**Maximum zone-centre phonon frequency without LO shift of LiPtSi (half-Heusler) as a function of biaxial strain in the (001) plane**

The objective is a maximum zone-centre phonon frequency without LO shift of 452.5 cm⁻¹ for LiPtSi (half-Heusler), to within 1.0 cm⁻¹, by adjusting the biaxial strain in the (001) plane. Each run is an AM05 calculation in SIESTA 5.4.2. Only the following settings can be evaluated: 0, +1, +2 and +3 %.

The first run, at 0 %, gives 435.4 cm⁻¹. The first run, at the extreme setting, fell short of the target. The search is thus confined to one side, and the next run, at +1 %, gives 437.4 cm⁻¹. The direction was correct but the step too short. Continuing to +3 % gives 455.4 cm⁻¹. As the runs at +1 % and +3 % bracket the target, +2 % is tried next. It gives 452.6 cm⁻¹. This is within the tolerance of the target, and the search ends.